Which of these 10 crystals of space group P4/mmm has a maximum zone-centre phonon frequency without LO shift of 604.40 cm⁻¹, within 20.00 cm⁻¹? To answer that, the candidates were calculated one at a time with MACE-MPA-0 in MACE. We already have the mean nearest-neighbour distance of each candidate from previous calculations. They are:

```
candidate    mean nearest-neighbour distance (Å)
TiIr2W                                      2.74
Ba2FeSnO6                                   2.19
Ba2YNbO6                                    2.25
Ba2ScBiO6                                   2.28
HfMo3N4                                     2.14
YSc2AlN4                                    2.12
Ir2Pb2O5                                    2.16
ZrMoN2                                      2.24
CdPb3Te2S2                                  3.09
Hg2Sn2Te3Se                                 3.06
```

A helpful pattern from earlier work on crystals of space group P4/mmm is that those with a larger mean nearest-neighbour distance mostly have a lower maximum zone-centre phonon frequency without LO shift. We can use that to decide which candidate to try.

1. I started with YSc2AlN4, which gives 718.74 cm⁻¹.
2. The result is above the target. I therefore moved to a crystal with a larger mean nearest-neighbour distance, namely Ba2ScBiO6 (2.28 Å), which gives 566.94 cm⁻¹.
3. A linear estimate from the last two runs gives a mean nearest-neighbour distance of roughly 2.24 Å. The nearest crystal still available is ZrMoN2 (2.24 Å), with a result of 419.30 cm⁻¹.
4. The result for ZrMoN2 moved away from the target, against the rule of thumb, so the mean nearest-neighbour distance is not all that counts. The search goes on. Since the value falls short, the next candidate is HfMo3N4, whose mean nearest-neighbour distance of 2.14 Å is smaller. The result is 606.90 cm⁻¹.

That is close enough to 604.40 cm⁻¹, so the search stops with this crystal.